Finding the share of P replaced by As at which In4SbP3 (P-43m) reaches a given Young's modulus

A value of the share of P replaced by As is looked for at which the Young's modulus of In4SbP3 (P-43m) lies within 1 GPa of 67 GPa. The calculations are done in CP2K with LDA. The choice of settings is limited, since a run can be set up only at 0, 33.3, 66.7 and 100 %.

First, the calculation is run at 66.7 %, giving 69 GPa. Since the value is too high and the right direction is not yet known, a second run is made at 33.3 %. This gives 72 GPa. A linear estimate from the last two runs puts the target at about 89 %. Since the nearest setting that can be used is 100 %, the next run is made there. It gives 66 GPa. The result is close enough to the target, 67 GPa, and no further runs are needed. In total, three runs were made.